This section describes a search among 8 crystals with the half-Heusler structure that contain antimony for a Young's modulus of 21.37 GPa (tolerance 5.00 GPa). Candidates were calculated sequentially with PET-OMAD-S in UPET.

The following table lists, for each candidate, the formation energy established in earlier calculations.

```
candidate  formation energy (eV/atom)
CdAgSb                           0.01
TiIrSb                          -0.78
ZrIrSb                          -0.94
MgAgSb                          -0.25
HfIrSb                          -0.90
NaSrSb                          -0.78
YPtSb                           -1.23
MgPtSb                          -0.69
```

For crystals with the half-Heusler structure that contain antimony, earlier calculations indicate that the Young's modulus is mostly lower where the formation energy is higher. This relation informed the order in which candidates were examined.

The first calculation, for TiIrSb, yields a Young's modulus of 124.60 GPa.

This is too high, so a crystal with a higher formation energy was chosen next: CdAgSb, with a formation energy of 0.01 eV/atom. It gives 20.47 GPa.

The search thus ends with this crystal, whose value agrees with the target of 21.37 GPa within the tolerance.